Selecting one of the crystals of four elements by its effective electron mass

Which of 13 crystals of four elements has an effective electron mass of 0.900 mₑ, within 0.030 mₑ? Candidates are calculated one at a time with r2SCAN in the unnamed code.

Previous calculations give the minimum direct gap of all candidates. They are shown in the following table.

| candidate | minimum direct gap (eV) |
|---|---|
| Y2ScAlO6 (C2/m) | 4.84 |
| BaCaTi2O6 (Pmm2) | 2.78 |
| Ag2BiSbO4 (C2) | 1.35 |
| BaHfAl2O6 (R32) | 3.82 |
| Sc2AlGaN4 (I-4) | 3.33 |
| LiLuRhSb (F-43m) | 1.06 |
| AlGaInSb3 (Cm) | 0.69 |
| La2ScGaO6 (C2/m) | 4.74 |
| Na2BiSbO4 (C2) | 1.53 |
| Mg2ZnCdO4 (P3m1) | 1.25 |
| La2ScAlO6 (C2/m) | 4.56 |
| Si3Ge2SnN8 (Cc) | 3.35 |
| Ca2Zr2S3O3 (Fmm2) | 1.78 |

The choice of candidates is guided by earlier results for crystals of four elements. In these, the effective electron mass is mostly larger when the minimum direct gap is larger.

The first calculation, for AlGaInSb3, gives 0.046 mₑ. Since the value is too low, BaHfAl2O6 is taken next for its larger minimum direct gap of 3.82 eV. The result is 0.604 mₑ. The result is below the target. A larger minimum direct gap is chosen next: Y2ScAlO6, with 4.84 eV, which gives 0.976 mₑ. From a straight line through the last two results, the target lies at a minimum direct gap of about 4.63 eV. The next candidate is La2ScAlO6, with 4.56 eV. Its result is 0.917 mₑ. The result agrees with the target of 0.900 mₑ within the tolerance. This crystal is the one looked for.